Using HSE06@PBE in GPAW, we calculate the band gap of 11 crystals that contain nitrogen one after the other until one of them comes within 0.1 eV of 3.8 eV. All structures used here were first relaxed with PBEsol.

Each candidate's mean atomic mass is already available and is shown in the table.

| candidate | mean atomic mass (u) |
|---|---|
| LiGeNO (Pca2_1) | 27 |
| Li2Nb2N3F3 (C2) | 30 |
| AlGa3In4N8 (P-4) | 50 |
| Ga3InN4 (Pmn2_1) | 48 |
| GaAlN2 (Cm) | 31 |
| HfSiN2O (Cc) | 50 |
| AlIn2N3 (R3) | 50 |
| Zr2SN2 (P6_3/mmc) | 49 |
| AlGa2N3 (I-4m2) | 35 |
| SnH5CBr3N2 (Amm2) | 34 |
| Mg4Si3GeN8 (P1) | 23 |

In crystals that contain nitrogen, as earlier results show, the band gap mostly decreases as the mean atomic mass becomes higher. This served as our guide in the search.

The first candidate is LiGeNO, and its band gap comes out as 5.0 eV.

The result is above the target. We therefore pick AlGa2N3, whose mean atomic mass is higher at 35 u, and obtain 3.8 eV.

This crystal is the one the search was after. Finding it took two runs in total.